Determination of the pressure at which WSnO5 (Pmn2_1) reaches a specified lattice parameter a

This entry records the search for the pressure at which the lattice parameter a of WSnO5 (Pmn2_1) reaches 3.7752 Å, within 0.0030 Å. Each run is a PBEsol calculation performed in VASP 6.6.1. Calculations are available only at the following settings: 0, 3, 6 and 9 GPa.

The search begins at 9 GPa, where the result is 3.7515 Å. So far the result is too low. It is known that pressure usually shortens the lattice parameters. The search therefore moves to 3 GPa, which yields 3.7813 Å. Between 3 GPa and 9 GPa the value passes through the target, so a run at 6 GPa is made in that interval. It returns 3.7661 Å. The search ends without a setting that satisfies the tolerance. The results for 3 GPa and 6 GPa, which are adjacent among the available settings, bracket the target of 3.7752 Å, yet both fall outside the tolerance. The nearest result is 3.7813 Å, at 3 GPa. A straight line between the two points meets the target at approximately 4.2 GPa.